# Finding a chosen effective electron mass in one of the crystals of three elements

Candidates: 10 crystals of three elements. Wanted: an effective electron mass of 0.357 mₑ, tolerance 0.020 mₑ. The effective electron mass is computed candidate by candidate with PBE+D3(BJ) in Quantum ESPRESSO. Geometry relaxation was done separately, using PBE. The band gap of each candidate is known from earlier calculations. The table below lists them.

```
candidate	band gap (eV)
AlB5P6 (Cm)	1.0
MgZnSe2 (P3m1)	1.5
AlAgO2 (R-3m)	0.8
GaBP2 (R3m)	0.5
MgZnTe2 (P3m1)	1.2
GaAlP2 (P3m1)	1.6
Na2CO3 (C2/m)	3.9
LiAlO2 (R-3m)	6.2
Zn2TeSe (P3m1)	0.4
Al5P4N (Imm2)	0.6
```

Among crystals of three elements, a larger band gap mostly goes with a larger effective electron mass. This is known from earlier results. The search uses it to pick candidates.

1. Starting candidate: Na2CO3, with 0.613 mₑ.
2. The value is too high, so the search moves to a smaller band gap. MgZnTe2 has 1.2 eV, and its result is 0.111 mₑ.
3. The value is too low, so the search moves to a larger band gap. GaAlP2 has 1.6 eV, and its result is 0.360 mₑ.

The target was 0.357 mₑ. This crystal meets it. No further candidates are needed.